KLaZr2O6 (Pmm2): the pressure that gives the wanted change in volume per atom

Calculations with PBE in CP2K are used to find the pressure at which KLaZr2O6 (Pmm2) has a change in volume per atom of -2.9 %, to within 0.2 %. No settings other than 2, 4, 6 and 8 GPa were considered in the runs.

A first run at 8 GPa gives -5.2 %. A value that is too low was obtained in the first run, which used the extreme setting. Only one side is therefore left, and 6 GPa is run next, giving -4.0 %. Linear estimation from the last two results gives about 4.2 GPa. At 4 GPa, the nearest setting available, -2.8 % is obtained. This result lies within the tolerance, so no further runs are made.